Finding the biaxial strain in the (001) plane for a target band gap in ZnTe (zinc blende)

The question is at which biaxial strain in the (001) plane the band gap of ZnTe (zinc blende) reaches 1.805 eV, within 0.005 eV. Calculations with r2SCAN in VASP answer it. The only settings that can be computed are -0.8, 0, +0.8 and +1.6 %.

The search starts at 0 %. The result is 1.790 eV. The value so far is too low. The direction of change is not yet known. A run at +0.8 % is made to find it. It gives 1.711 eV.

The last step went in the wrong direction. A run on the other side, at -0.8 %, gives 1.803 eV. The result falls inside the tolerance. The search is complete.